**Search for a specified density among crystals of two elements**

Among 17 crystals of two elements, a crystal with a density of 6.7 g/cm³ within 0.5 g/cm³ is sought. The density is obtained for one candidate after another from revPBE calculations in VASP 6.6.1.

Each candidate is listed below together with its known mean atomic mass.

| candidate | structure | mean atomic mass (u) |
|---|---|---|
| AlP | CsCl type | 29 |
| Au2Pb | cubic Laves | 200 |
| Cd2C | antifluorite | 79 |
| PtSe | WC type | 137 |
| LiBr | rock salt | 43 |
| AlP | zinc blende | 29 |
| ScF3 | ReO3 type | 25 |
| MnO | rock salt | 35 |
| CuAu | R-3m | 130 |
| MnS | zinc blende | 43 |
| Cu2O | Pn-3m | 48 |
| K2S | antifluorite | 37 |
| CaNi2 | cubic Laves | 52 |
| CeO2 | fluorite | 57 |
| Rb3Sr | Cu3Au type | 86 |
| Cu3Au | Cu3Au type | 97 |
| InAs | rock salt | 95 |

Within crystals of two elements, earlier results show a higher density for most of those with a higher mean atomic mass. This serves as a guide in choosing among the candidates.

Starting with CaNi2, the calculation yields a density of 5.4 g/cm³. Since the result falls short of the target, the next candidate should have a higher mean atomic mass. This is CeO2 (57 u), which gives 6.9 g/cm³. This is the crystal that was sought, and the search ends.